Here is the question. Which of these 11 crystals of space group Pmn2_1 has a formation energy of -3.5850 eV/atom, within 0.1000 eV/atom? We calculate the formation energy one candidate at a time, with HSE06 in the unnamed code.

One thing is known in advance: the mean atomic mass. This table gives it for each candidate.

```json
[
  {"candidate": "ZrNiSi2", "mean atomic mass (u)": 52},
  {"candidate": "NbVO4", "mean atomic mass (u)": 35},
  {"candidate": "YSc3O6", "mean atomic mass (u)": 32},
  {"candidate": "YScO3", "mean atomic mass (u)": 36},
  {"candidate": "TiNiSi2", "mean atomic mass (u)": 41},
  {"candidate": "TiPtSiGe", "mean atomic mass (u)": 86},
  {"candidate": "IrGeP", "mean atomic mass (u)": 99},
  {"candidate": "HfNiSi2", "mean atomic mass (u)": 73},
  {"candidate": "MnCu2SiS4", "mean atomic mass (u)": 42},
  {"candidate": "ScGaO3", "mean atomic mass (u)": 33},
  {"candidate": "PdPtSiGe", "mean atomic mass (u)": 101}
]
```

Here is a rule of thumb for crystals of space group Pmn2_1. When the mean atomic mass is higher, the formation energy is mostly higher, too. Earlier results support this, and we use it to choose. First up is ZrNiSi2, which gives -0.6902 eV/atom. The value is above the target. Next comes a crystal with a lower mean atomic mass: YSc3O6, at 32 u. Its result is -3.5333 eV/atom. That result falls inside the tolerance. The search ends here with this crystal, after two runs.